### Screening of crystals of three elements for a target volume per atom

Calculations with SCAN+rVV10 in VASP 6.6.1 are performed on one candidate at a time to find which of 12 crystals of three elements has a volume per atom of 31.3 Å³, within 0.7 Å³.

The mean atomic mass is already known for each candidate and is listed in the following table.

| candidate | mean atomic mass (u) |
|---|---|
| Mg2ZnS3 (P-3m1) | 35 |
| Cd2TeSe (I-42d) | 108 |
| MgSn2S3 (Immm) | 60 |
| Pb2SeS (P-4m2) | 131 |
| SrHfO3 (I4/mcm) | 63 |
| GaAgTe2 (I-42d) | 108 |
| Al2GaP3 (Imm2) | 36 |
| YVO4 (I4_1/amd) | 34 |
| NaNbO3 (P4mm) | 33 |
| GaIn3As4 (P-43m) | 89 |
| Ti2TaSi6 (C222) | 49 |
| Bi2TeSe2 (Cm) | 141 |

For crystals of three elements, it is known from earlier results that the volume per atom is mostly larger where the mean atomic mass is higher. This relation served as a guide in the search.

The first candidate is SrHfO3, for which a volume per atom of 13.4 Å³ is obtained. The value is too low, and Bi2TeSe2, having a higher mean atomic mass of 141 u, is therefore examined. It gives 31.2 Å³. This crystal is therefore the one that was sought, and the search was concluded after two runs.